Using PBE0@PBE in GPAW, I vary the thickness of a film with (100) faces until the electron affinity of MgZn4S5 (I-4) is 3.73 eV to within 0.01 eV. Geometries: relaxed earlier with PBEsol, then kept fixed for these calculations. My runs have to be done at one of 4.3, 8.6, 12.8 and 17.1 Å.

Starting at 8.6 Å, I get 3.63 eV. The value is below the target. To find out which way to move, I ran 17.1 Å, which gives 3.73 eV. Good enough: the result is within tolerance, and I made two runs in total.